**Transverse strain of TiSnPb2O6 (R3m) as a function of strain along [0001] under uniaxial stress**

Search for the strain along [0001] under uniaxial stress that brings the transverse strain of TiSnPb2O6 (R3m) to -0.17 %, within 0.03 %. The values are calculated with PET-OMat-S in UPET. Runs can be made only at -1.6, -0.8, +0.8 and +1.6 %. Settings in between cannot be run.

Start at -0.8 %. Result: 0.16 %. Because a crystal that is stretched in one direction usually shrinks across it and the current value is too high, the next setting to try is +1.6 %. This yields -0.29 %. From the last two runs, a straight line puts the target at about +0.96 %. At +0.8 % the value is -0.15 %. The target was -0.17 %. This result is within the tolerance, so the search ends.